Among 13 crystals of three elements, which one reaches a longitudinal speed of sound of 4.2 km/s within 0.2 km/s? The longitudinal speed of sound is calculated for a single candidate at a time, using r2SCAN in VASP. The following table summarises what earlier calculations tell us about the mean nearest-neighbour distance of each candidate.

| candidate | mean nearest-neighbour distance (Å) |
|---|---|
| VInO4 (Cmcm) | 1.78 |
| AlB3Sb4 (Amm2) | 2.34 |
| CsAlS2 (C2/c) | 2.61 |
| Sn2SbBr (P-6m2) | 3.13 |
| TaAl10W (P312) | 2.75 |
| Lu3TlC (Pm-3m) | 2.58 |
| K2PdCl4 (P4/mmm) | 2.58 |
| Si5GeSn2 (Amm2) | 2.42 |
| CsGaS2 (C2/c) | 2.64 |
| Mg3Hg2S5 (I-4m2) | 2.48 |
| CsMnF3 (cubic perovskite) | 2.34 |
| TiPN3 (Amm2) | 1.69 |
| Cs2ReCl6 (Fm-3m) | 2.66 |

Among crystals of three elements, a larger mean nearest-neighbour distance has mostly gone together with a lower longitudinal speed of sound in earlier results. This helps us decide which candidate to try.

The first candidate is Cs2ReCl6, and its longitudinal speed of sound comes out as 2.4 km/s. Too low, so we move to a smaller mean nearest-neighbour distance and try AlB3Sb4 (2.34 Å). Its result is 5.5 km/s. Drawing a straight line through the last two points, we expect the target at a mean nearest-neighbour distance of roughly 2.47 Å. Mg3Hg2S5, with 2.48 Å, is nearest among those left. Its result is 4.4 km/s. So this is the crystal in question, and no further candidates need to be checked.